Locating a desired band gap among crystals that contain yttrium

To find which of 13 crystals that contain yttrium has a band gap of 4.3 eV within 0.2 eV, I calculated the candidates one by one using SIESTA at the AM05 level. Before these calculations, I relaxed the crystal structures with r2SCAN.

The candidates and their known mean atomic masses are as follows.

```
candidate	mean atomic mass (u)
YScAlN3 (Imm2)	33.8
YAlO3 (Imma)	32.8
YInCo2 (Pmma)	80.4
YScInN3 (Imm2)	48.5
YAgSn (P6_3mc)	105.2
Y2Si2O7 (C2/m)	31.5
LuYSi2O7 (C2/m)	39.3
LuYAl2O6 (P2_1/c)	41.4
Y2Si2O7 (P2_1/c)	31.5
YSc4GaN6 (Cm)	35.2
Lu2YSc3O9 (P3m1)	47.8
YBiO3 (P-3m1)	69.2
YSc4InN6 (Cm)	39.0
```

In earlier results for crystals that contain yttrium, those with a higher mean atomic mass mostly had a smaller band gap. I relied on this when choosing the next candidate. A first calculation for YInCo2 gave 0.0 eV. As the result was below the target, the next candidate needed a lower mean atomic mass. YScAlN3, with 33.8 u, gave 0.4 eV. With the result too low, a lower mean atomic mass was called for, and Y2Si2O7 (C2/m) (31.5 u) came next, giving 5.0 eV. With the result too high, a higher mean atomic mass was called for, and YAlO3 (32.8 u) came next, giving 4.3 eV. That places the crystal within the tolerance, and the search among the candidates ended there.